In this search, the setting that changes is the pressure, and the goal is a mean nearest-neighbour distance of 1.908 Å for TiSiC2 (R3m), within 0.002 Å. All runs use PBEsol in VASP 6.6.1. The calculations can only be carried out at a fixed set of settings, namely 0, 3, 6 and 12 GPa.

A first calculation at 3 GPa yields 1.918 Å. With the current result too high, physics offers a clear hint: pressure usually brings the atoms closer together. Following that hint, the search moves to 12 GPa, which gives 1.892 Å. If the result changed in a straight line, the target would lie at about 6.5 GPa. The run at 6 GPa, the nearest available setting, gives 1.909 Å. This result is within the tolerance, which brings the search to an end.